Pressure and the static permittivity of HfO2 (fluorite)

For HfO2 (fluorite), the question was at which pressure its static permittivity would equal 28.1, within 0.4. It was answered with PBE calculations run in Quantum ESPRESSO 7.5. The settings open to the runs were limited to 0, 4, 8 and 12 GPa.

A first run was made at 0 GPa, giving 35.8. Starting from an extreme setting gave a value that was too high. With every remaining setting on one side, 8 GPa was tried next, and the result was 29.8. From the last two runs, a linear estimate placed the target near 10.3 GPa. The closest setting that could be used was 12 GPa, where the value was 27.9. Since this lay within the tolerance, the search was complete.